The question is which of 9 crystals that contain zinc reaches a band gap of 2.519 eV within 0.090 eV. Each candidate gets its own PBE0 calculation in VASP 6.6.1. I used structures relaxed with PBE as input for these calculations. Below are the candidates with their known mean atomic mass.

\begin{tabular}{lrr}
\hline
candidate & structure & mean atomic mass (u) \\
\hline
Zn3Hg2Te2Se2S & Cm & 104.3 \\
Zn3Hg2Te3Se2 & Cm & 113.8 \\
ZnSe & wurtzite & 72.2 \\
Zn5CdO6 & P3m1 & 44.6 \\
ZnCd2S3 & Cmc2\_1 & 64.4 \\
MgZn2CdTe4 & Pm & 97.2 \\
ZnCr2O4 & spinel & 33.3 \\
MnZn4S5 & P3m1 & 47.7 \\
K6ZnSe4 & P6\_3mc & 56.0 \\
\hline
\end{tabular}

The choice is guided by earlier results for crystals that contain zinc, where a higher mean atomic mass has mostly come with a smaller band gap. The first candidate is ZnCr2O4, and its band gap comes out as 4.894 eV. That is too high, so I take a crystal with a higher mean atomic mass: MgZn2CdTe4, with 97.2 u. It gives 2.473 eV. I stopped here, since this crystal fits the target of 2.519 eV.